### Candidates among crystals that contain indium for a set volume per atom

The target is a volume per atom of 30.01 Å³ with a tolerance of 0.50 Å³, among 10 crystals that contain indium. Calculations use PBE in Quantum ESPRESSO, one candidate at a time.

The following table gives the mean atomic mass, already known, for each candidate.

| candidate | mean atomic mass (u) |
|---|---|
| ScIn3N4 (Pm-3m) | 55.7 |
| GaIn3As2N2 (Cmm2) | 74.0 |
| InAu (P-3m1) | 155.9 |
| Zn2GaInO5 (P6_3/mmc) | 43.9 |
| InAlN2 (Pmn2_1) | 42.5 |
| InAgO (P4/mmm) | 79.6 |
| ScAl2InN4 (P3m1) | 33.7 |
| Ga3InSb3As (P3m1) | 95.5 |
| TaInN2F2 (P-4m2) | 60.3 |
| AlInO3 (cubic perovskite) | 38.0 |

In earlier results on crystals that contain indium, the volume per atom was mostly larger for those with a higher mean atomic mass. This trend guides the choice. For InAlN2, the first candidate, the calculated volume per atom is 13.06 Å³. This is too low, so the next candidate has a higher mean atomic mass: Ga3InSb3As, at 95.5 u. It gives 30.02 Å³. The result meets the target, so this crystal ends the search.